**Screening crystals of space group P-6m2 that contain oxygen for a target minimum direct gap**

Which of 9 crystals of space group P-6m2 that contain oxygen has a minimum direct gap of 2.482 eV, within 0.080 eV? This was determined by calculating the minimum direct gap of one candidate at a time in VASP with SCAN.

The following table lists the previously calculated mean nearest-neighbour distance of each candidate.

| candidate | mean nearest-neighbour distance (Å) |
|---|---|
| Sc2AlBiO6 | 2.037 |
| LuSc2AlO6 | 2.005 |
| Sc2AlInO6 | 1.996 |
| YSc2AlO6 | 2.016 |
| La2AlBiO6 | 2.142 |
| KCdCO3F | 1.758 |
| La2YAlO6 | 2.107 |
| KCdCClO3 | 1.880 |
| KCdHCO3 | 1.655 |

For crystals of space group P-6m2 that contain oxygen, earlier results show that a larger mean nearest-neighbour distance mostly goes with a larger minimum direct gap. This was used to guide the choice.

Starting with YSc2AlO6, a value of 3.917 eV is found.

This is too high, so a crystal with a smaller mean nearest-neighbour distance is taken next: KCdCO3F, with a mean nearest-neighbour distance of 1.758 Å. It gives 2.550 eV.

The search therefore stops here, since this is the crystal that was sought.